A transverse speed of sound of 3.9 km/s is wanted, within 0.1 km/s. The candidates are 10 crystals that contain nickel. Each is calculated in turn, with MEAM in LAMMPS 22 Jul 2025. For each candidate, mean nearest-neighbour distance has already been calculated. The results are given in the table.

```json
[
  {"candidate": "Cr5Ni", "structure": "Cmmm", "mean nearest-neighbour distance (Å)": 2.461},
  {"candidate": "AlNi", "structure": "CsCl type", "mean nearest-neighbour distance (Å)": 2.492},
  {"candidate": "Ni2Pd", "structure": "Immm", "mean nearest-neighbour distance (Å)": 2.569},
  {"candidate": "CoNi6", "structure": "C2/m", "mean nearest-neighbour distance (Å)": 2.489},
  {"candidate": "CrFeNi2", "structure": "P4mm", "mean nearest-neighbour distance (Å)": 2.499},
  {"candidate": "NiPd", "structure": "WC type", "mean nearest-neighbour distance (Å)": 2.651},
  {"candidate": "FeCo7Ni8", "structure": "Fmmm", "mean nearest-neighbour distance (Å)": 2.489},
  {"candidate": "Ni5Pd", "structure": "C2/m", "mean nearest-neighbour distance (Å)": 2.501},
  {"candidate": "MnFeCoNi2", "structure": "Pm", "mean nearest-neighbour distance (Å)": 2.501},
  {"candidate": "Fe3Co2Ni", "structure": "P-3m1", "mean nearest-neighbour distance (Å)": 2.466}
]
```

It has been found for crystals that contain nickel that, where the mean nearest-neighbour distance is larger, the transverse speed of sound is mostly lower. This guides the search. For AlNi, taken first, a transverse speed of sound of 3.5 km/s is found. Too low a value is found. Next comes Cr5Ni, whose mean nearest-neighbour distance is smaller, at 2.461 Å. The result is 3.9 km/s. The target of 3.9 km/s is met by this crystal. The search stops here.